To find the biaxial strain in the (0001) plane at which Mg2ZnO3 (P-3m1) has a mean nearest-neighbour distance of 2.105 Å (within 0.003 Å), I ran a series of r2SCAN calculations with the unnamed plane-wave code. Keep in mind that the available settings are limited to -2.4, -1.2, 0, +1.2 and +2.4 %.

A first calculation at +1.2 % comes out at 2.119 Å.
At this point the result is too high. We know that stretching a crystal usually moves its atoms apart, so the search moves to -1.2 %, and that run gives 2.092 Å.
From a straight line through the last two runs, the target should be met at around 0.0 %. The closest setting is 0 %, and it gives 2.105 Å.
The result is within the tolerance, which ends the search after three runs.